## Searching crystals of space group Cmmm for a given transverse speed of sound

The task in this entry is to find, among 12 crystals of space group Cmmm, one whose transverse speed of sound is 6.5 km/s within 0.1 km/s. Each candidate is calculated separately with r2SCAN in VASP. For each candidate, the table gives its mean nearest-neighbour distance from earlier calculations.

```
candidate,mean nearest-neighbour distance (Å)
NbMo,2.768
Zr3GeO8,1.990
SnSiO4,1.833
Al3Pt5,2.603
SnPb3Se4,3.055
NbAl6Mo,2.685
TaMo,2.747
NbSi,2.590
Si3GeO8,1.777
KTaO3,2.137
VMo,2.612
NbAl6W,2.689
```

I choose candidates with the help of earlier results for crystals of space group Cmmm: in these, the mean nearest-neighbour distance and the transverse speed of sound mostly move in opposite directions, so a larger mean nearest-neighbour distance points to a lower transverse speed of sound.

For KTaO3, the first candidate, the result is 3.2 km/s. The result stays under the target, so the next candidate should have a smaller mean nearest-neighbour distance. For Si3GeO8, with 1.777 Å, I get 6.5 km/s. This crystal meets the target of 6.5 km/s, so the search ends here.